# Finding the biaxial strain in the (001) plane that gives GaP (zinc blende) a chosen density

For GaP (zinc blende), we search for the biaxial strain in the (001) plane that brings the density to 4.20 g/cm³, accepting any result within 0.01 g/cm³. All runs use PBEsol in Quantum ESPRESSO. Runs are available at -1, -0.5, 0, +0.5 and +1 % and at no other settings.

A first calculation at 0 % returns 4.16 g/cm³. The value obtained so far is too low. Since stretching a crystal usually lowers its density, the next run uses -0.5 %, which gives 4.18 g/cm³.

The linear estimate from the last two runs is about -1.00 %. The nearest setting we can use is -1 %, and it gives 4.21 g/cm³. That is within the tolerance, and the search stops here, after three runs in total.